For NiSe (single layer), the task is to find the biaxial strain in its plane at which the mean nearest-neighbour distance comes to 2.363 Å, give or take 0.001 Å. The runs were done with PBE in CP2K. Since the calculations can only be done at 0, +1, +2 and +4 %, the question really comes down to which of these settings gets closest.

The first run, at 0 %, gives 2.351 Å. The current result is too low, and stretching a crystal usually moves its atoms apart. Putting those two together, the next setting to try was +2 %. It gave 2.356 Å. A straight line through the last two runs reaches the target at about +4.8 %. The nearest setting available is +4 %, which gives 2.363 Å. This is close enough to the target of 2.363 Å, and the search ends after three runs.